The task was to find the biaxial strain in the (0001) plane that brought the volume per atom of Ba2LaIrO6 (R-3) to 16.31 Å³, within 0.03 Å³. Calculations were done with PBE in SIESTA. The search was limited to the settings for which runs were possible, namely -2.4, -1.2, 0, +1.2 and +2.4 %.

We started at 0 %, which gave 16.15 Å³.

So far the value had been too low. As stretching a crystal usually gives it more volume, the search continued at +2.4 %, where the result was 16.52 Å³.

Following a straight line through the previous two runs to about +1.0 %, we ran at the nearest setting, +1.2 %, and obtained 16.32 Å³.

This met the target of 16.31 Å³ within the tolerance after three runs in total.

The runs described above are summarised below in chronological order.

| strain (%) | volume per atom (Å³) |
|---|---|
| 0 | 16.15 |
| 2.4 | 16.52 |
| 1.2 | 16.32 |